The task is to find the strain along [100] under uniaxial stress at which Al2In2Sb2AsP (Pmm2) has a mean nearest-neighbour distance of 2.5610 Å, to within 0.0010 Å, using calculations with PBE in VASP. The calculations in this exercise can only be run at the following settings: -4.5, -3, -1.5 and 0 %.

We begin with a run at 0 %, which gives 2.5836 Å. Our current result is too high, and we know that stretching a crystal usually moves its atoms apart. This tells us which side of the range to search, and the next run, with -1.5 %, gives 2.5758 Å.

A straight line through the last two runs reaches the target at about -4.3 %. The nearest available setting is -4.5 %, and it gives 2.5617 Å. This result is within the tolerance, which completes the search.

The following table gathers the runs just described, keeping the order in which they were done.

| strain (%) | mean nearest-neighbour distance (Å) |
|---|---|
| 0 | 2.5836 |
| -1.5 | 2.5758 |
| -4.5 | 2.5617 |